At which share of Ge replaced by Si does the net spin moment per atom of MnPdGe (P-62m) reach 1.013 μB, within 0.004 μB? Calculations with WC in FLEUR answer this. The crystal structures had been relaxed with LDA before these calculations. Runs could be performed at 0, 33.3, 66.7 and 100 % and at no other settings.

A first calculation at 0 % gives 1.093 μB. With the first run placed at the extreme end of the range and its result too high, the search could only move in one direction. 33.3 % was therefore tried next, giving 1.046 μB.

On a straight line through the two latest results, the target falls at about 57 %, and the run at 66.7 %, the nearest available setting, gives 1.028 μB. The last two runs, joined by a straight line, point to about 95 %. The closest available setting, 100 %, gives 1.012 μB. That result is within the tolerance, and no further runs were needed.

Listed below, in order of execution, are all the runs discussed so far.

| share replaced (%) | net moment per atom (μB) |
|---|---|
| 0 | 1.093 |
| 33.3 | 1.046 |
| 66.7 | 1.028 |
| 100 | 1.012 |